Among 9 crystals that contain bromine, one with an effective hole mass of 0.450 mₑ is sought. The tolerance is 0.050 mₑ. Candidates are calculated one after the other with PBEsol in VASP 6.6.1. Earlier calculations give the band gap of each candidate. The table lists them.

```
candidate,structure,band gap (eV)
K2TeBr6,Fm-3m,1.760
Cs2Pb2I2BrCl3,Pmmm,1.313
Na4BrCl3,P4/mmm,2.996
KPbBr3,Pnma,3.251
CsRbTiI3Br3,C2,0.681
LaYBr6,P-6,3.127
CsKAgBiI5Br,Imm2,0.669
Na4BrCl3,Pm-3m,4.736
CuAg3Br4,P-43m,0.481
```

Among crystals that contain bromine, a larger band gap mostly goes with a larger effective hole mass. Earlier results show this. The choice of candidate follows from it.

CsRbTiI3Br3 is calculated first. Its effective hole mass is 0.648 mₑ. The result is too high. Next comes CuAg3Br4, with a smaller band gap of 0.481 eV. Its value is 0.447 mₑ. CuAg3Br4 reaches the target of 0.450 mₑ with 0.447 mₑ. That took two runs.